Goal: find among 9 crystals that contain gallium a crystal whose volume per atom is 23.539 Å³, within 0.600 Å³. Each candidate was calculated separately with PET-MAD-S 1.6+D3(BJ) in UPET. The table below gives the known mean atomic mass of each candidate.

| candidate | mean atomic mass (u) |
|---|---|
| YSc4Al4GaN10 (C2) | 29.3 |
| GaN (rock salt) | 41.9 |
| AlGa3In2As5P (P1) | 72.6 |
| Al3GaAs2P2 (Fmm2) | 45.3 |
| AlGaInAs3 (P3m1) | 72.7 |
| Al3GaInAs5 (Pm) | 64.0 |
| GaTe (R3m) | 98.7 |
| AlGa4P5 (I-4) | 46.1 |
| Sc2GaN3 (P-3m1) | 33.6 |

We used a trend from earlier results for crystals that contain gallium: those with a higher mean atomic mass mostly have a larger volume per atom. For Al3GaAs2P2, the first candidate, the result was 21.335 Å³. The result fell short of the target, so we went to AlGa4P5, whose mean atomic mass of 46.1 u is higher. It gave 19.997 Å³. This went the wrong way for AlGa4P5, contrary to the rule of thumb. Clearly the mean atomic mass did not account for everything, and the search continued. Since the result was too low, we chose AlGa3In2As5P, with a higher mean atomic mass (72.6 u). Its result was 23.753 Å³. This crystal met 23.539 Å³, which ended the search after three runs.